The aim is a transverse strain of 0.14 % for TaSbSe2S2 (P-6m2), within 0.03 %, by changing the strain along [11-20] under uniaxial stress. Each setting was calculated with PBE+D3(BJ), using VASP 6.6.1. Since the calculations can only be done at -1, -0.5, +0.5 and +1 %, the question really comes down to which of these settings gets closest.

At +0.5 %, the starting point, the result is -0.13 %. The current result is too low, and a crystal that is stretched in one direction usually shrinks across it. Putting those two together, the next setting to try was -0.5 %. It gave 0.12 %. This result is within the tolerance, which ends the search.